Question: at which biaxial strain in the (001) plane does the band gap of SrSiGePbO6 (Pmmm) reach 0.184 eV, within 0.040 eV? Calculations with PBEsol in VASP 6.6.1 answer it. Runs are possible only at -1.5, 0, +1.5 and +3 %.

At 0 %, the first result is 0.486 eV.
This exceeds the target, but one result cannot say which way to move. A second run at +3 % gives 0.000 eV.
By a straight line through the two latest runs, the target falls at about +1.9 %. The closest setting, +1.5 %, yields 0.208 eV.
This meets the target of 0.184 eV within the tolerance, and the search stops.